The study seeks the biaxial strain in the (001) plane at which In2Pt (antifluorite) has a strain normal to the plane of 1.9 %, within 0.3 %. We run r2SCAN in VASP to find it. Runs are available at -2, -1, +1 and +2 % and at no other setting.

The first run, at -1 %, gives 1.3 %.

The value so far is too low. Since a crystal that is stretched in a plane usually gets thinner across it, the search moves to -2 %, which gives 2.6 %.

Between -2 % and -1 %, two adjacent settings, the result passes through 1.9 %. Neither setting comes within the tolerance, and the search ends here. -1 % lies closest with 1.3 %. A straight line through both results meets the target at about -1.5 %.